To find which of 8 crystals that contain nickel comes within 2.0 GPa of a bulk modulus of 131.3 GPa, I ran PBEsol in VASP for one candidate at a time. Previous calculations provide the volume per atom for all candidates, as follows:

```json
[
  {"candidate": "NiPd (P6/mmm)", "volume per atom (Å³)": 14.4},
  {"candidate": "LuNiP (half-Heusler)", "volume per atom (Å³)": 16.2},
  {"candidate": "MgGaNi2 (Heusler)", "volume per atom (Å³)": 12.5},
  {"candidate": "ZnNiCu2 (P4/mmm)", "volume per atom (Å³)": 11.4},
  {"candidate": "LuNi2B2C (I4/mmm)", "volume per atom (Å³)": 10.3},
  {"candidate": "ZrNiSi (Pnma)", "volume per atom (Å³)": 14.6},
  {"candidate": "Ni3Ag (Cu3Au type)", "volume per atom (Å³)": 11.9},
  {"candidate": "ScInNi2 (Heusler)", "volume per atom (Å³)": 14.8}
]
```

Earlier results for crystals that contain nickel show that those with a larger volume per atom mostly have a lower bulk modulus. I used this to choose the candidates.

The first candidate is ScInNi2, with a bulk modulus of 135.0 GPa. That is too high, so the next candidate has a larger volume per atom: LuNiP, at 16.2 Å³. It gives 130.7 GPa. This crystal is the one being sought, so the search ends after two runs.